This part of the report searches for the share of Ga replaced by In that gives GaAlN2 (Cm) a density of 4.784 g/cm³, within 0.060 g/cm³, based on calculations with MACE-MPA-0 in MACE 0.3.16. Only the settings 0, 33.3, 66.7 and 100 % were available for the runs.

A first run was made at 33.3 % and gave 4.926 g/cm³.

This is too high, and one run alone does not show which way to go, so a second run was made at 0 %, which gives 4.630 g/cm³. Neither 0 % nor 33.3 % meets the tolerance, although the target of 4.784 g/cm³ lies between their results and the two settings are neighbours. The closest result is 4.926 g/cm³, from 33.3 %. Drawing a straight line between both results gives about 17 % for the target.